Among 11 crystals that contain scandium, we seek one with a shear modulus of 28 GPa to within 4 GPa, calculating the shear modulus with PET-OMAD-S in UPET for one candidate at a time.

Earlier calculations provide the formation energy for every candidate, as summarised in the following table.

```
candidate    structure  formation energy (eV/atom)
Ba2ScVN4          P4mm                     -1.1985
YScIn2N4        P4/mmm                     -0.8481
ScB3N4           P-43m                     -0.7903
MgSc2AlAg4      P4/mmm                     -0.3246
YSc3InN5          Imm2                     -1.5556
Sc2Zn2CdPd        Amm2                     -0.4778
ScZrGa2Ge2        Amm2                     -0.6399
Sc2AlGaN4       P4/mmm                     -1.3095
YScN2         I4_1/amd                     -1.9281
ScIn3       Cu3Au type                     -0.3724
ScAl2In2N5       I-4m2                     -0.8730
```

The choice of candidates is guided by the observation, from earlier results for crystals that contain scandium, that a higher formation energy tends to coincide with a lower shear modulus.

1. The first candidate, YSc3InN5, gives a shear modulus of 124 GPa.
2. With the value too high, a higher formation energy is sought, and ScZrGa2Ge2 (-0.6399 eV/atom) is selected. It returns 48 GPa.
3. A straight line through the last two results places the target at a formation energy of about -0.3989 eV/atom. Of the remaining candidates, ScIn3 (-0.3724 eV/atom) comes closest and gives 27 GPa.

This crystal therefore meets the criterion of 28 GPa, and the search concludes after three runs.